This entry searches 10 crystals of three elements for a Young's modulus of 56 GPa, allowing a deviation of 10 GPa. Each candidate is calculated separately with PET-OMAD-S in UPET 0.3.1. The table below gives, for each candidate, the volume per atom obtained in earlier calculations.

```
candidate  structure  volume per atom (Å³)
Al4SbAs3       I-42m                  24.3
Ti2GaSi     P6_3/mmc                  16.5
Li4AsI        I4/mmm                  21.9
Zr3SnO8          R-3                  11.4
ZrSi5N8        F-43m                   9.2
Ti3PtGe4          Pm                  15.8
YAlO3           P3m1                  11.9
SrCaTe2       P4/mmm                  33.7
InAlN2          R-3m                  10.4
K8Se3S         Pm-3m                  35.7
```

The choice follows a trend seen in earlier results for crystals of three elements, in which a larger volume per atom mostly goes with a lower Young's modulus.

The search begins with Zr3SnO8. Its Young's modulus is calculated to be 232 GPa. The value lies above the target. The search therefore turns to Al4SbAs3, whose volume per atom of 24.3 Å³ is larger, and obtains 88 GPa. Being too high, this result points to a crystal with a larger volume per atom. The choice falls on SrCaTe2 (33.7 Å³), which yields 58 GPa. The search thus ends with this crystal, whose value matches the target of 56 GPa within the tolerance.